**A screen of films that contain strontium for a chosen surface energy**

We have 11 films that contain strontium. We want one whose surface energy is 0.652 J/m², give or take 0.020 J/m². The surface energy comes from SevenNet-0 calculations in SevenNet 0.13.0, one crystal after another.

Each candidate's mean nearest-neighbour distance has been calculated before. The values are listed below.

```
candidate         crystal structure    film  mean nearest-neighbour distance (Å)
SrCd(110)                 CsCl type  11.2 Å                               3.3996
Sr2ScBiO6(11-20)                R-3   8.7 Å                               2.1402
Sr2HfTiO6(100)                 I4/m   5.6 Å                               2.0172
SrO(001)                  rock salt   7.8 Å                               2.5613
Sr2HfSnO6(100)                 I4/m  11.4 Å                               2.1376
SrHfO3(100)                  I4/mcm  11.4 Å                               2.1303
SrF2(110)                  fluorite  10.2 Å                               2.4760
Sr2TiO4(100)                 I4/mmm   9.7 Å                               2.1026
BaSrHf2O6(100)                I-42m   5.8 Å                               2.1082
SrFe2As2(100)                I4/mmm   7.9 Å                               2.4729
Sr2FeCuSO3(100)              P4/nmm   7.7 Å                               2.1659
```

In films that contain strontium, mean nearest-neighbour distance and surface energy mostly move in opposite directions: a larger mean nearest-neighbour distance goes with a lower surface energy. Earlier results show this, and we use it here. First candidate: SrF2(110). Result: 0.627 J/m². Since the result is too low, we choose a crystal with a smaller mean nearest-neighbour distance. This is Sr2FeCuSO3(100), at 2.1659 Å. Its result is 0.658 J/m². So this is the crystal we were looking for.